The task: find, among 12 crystals of space group R-3c, a crystal whose elastic constant C13 equals 77.7 GPa to within 2.0 GPa. PET-OMat-S calculations in UPET handle one candidate at a time.

We start from the volume per atom of the candidates, which earlier calculations provide and the following table shows.

| candidate | volume per atom (Å³) |
|---|---|
| Al2Se3 | 21.07 |
| Al5Ru | 15.05 |
| Al5Co | 14.55 |
| NdAlO3 | 10.86 |
| Ga2S3 | 18.77 |
| Pd2RuBi3 | 22.42 |
| Al2O3 | 8.75 |
| LaAlO3 | 11.14 |
| AlBO3 | 8.14 |
| GaBO3 | 8.93 |
| In2S3 | 22.93 |
| LuBO3 | 11.32 |

Among crystals of space group R-3c, a larger volume per atom mostly goes with a lower elastic constant C13, according to earlier results. This guides our choice of candidates.

We start with Pd2RuBi3, which gives 63.7 GPa. That is too low, so we take a crystal with a smaller volume per atom: Ga2S3, with 18.77 Å³. It gives 47.5 GPa. This result for Ga2S3 departs from the target despite its volume per atom, so the rule of thumb has limits. The search goes on. Since the value is too low, we choose LuBO3, with a smaller volume per atom of 11.32 Å³, and obtain 102.3 GPa. A straight line through the last two results places the target at a volume per atom of about 14.66 Å³. Among the remaining candidates, Al5Co comes nearest, with 14.55 Å³, and gives 99.0 GPa. We need a larger volume per atom and take Al5Ru, with 15.05 Å³. It returns 78.7 GPa. With this the target 77.7 GPa is reached, and this crystal is our answer. The search uses five runs.